Which share of Te replaced by S yields a lattice parameter a of 5.78 Å (within 0.05 Å) for FeTe2 (Pa-3)? We answer with PET-OMat-S calculations in UPET. Only 0, 12.5, 62.5, 87.5 and 100 % are available as settings for the runs.

The first run, at 12.5 %, gives 6.19 Å. That is too high, and one run does not show which way to go, so we try 0 %. It gives 6.29 Å. A linear estimate puts the target at about 64 %. The closest available setting is 62.5 %, which yields 5.75 Å. This meets the target: at 62.5 %, the value is 5.75 Å, close enough to 5.78 Å after three runs.